To find the pressure that gives FeC5O5 (C2/c) a minimum direct gap of 4.81 eV within 0.01 eV, I ran a series of HSE06+D3(BJ) calculations with VASP 6.6.1. The crystal structures were relaxed beforehand with a different method, r2SCAN+D3(BJ). Only a fixed set of settings could be run, namely 0, 1.5, 3 and 4.5 GPa.

The first run, at 4.5 GPa, gave 4.72 eV.

Since the first result, taken at the outermost setting, was too low, only one direction was left to explore. The next run used 3 GPa and returned 4.76 eV.

A straight line through the last two runs reaches the target at about 1.1 GPa. The nearest available setting is 1.5 GPa, and it gave 4.81 eV.

The result meets the target of 4.81 eV within the tolerance, which ended the search after three runs.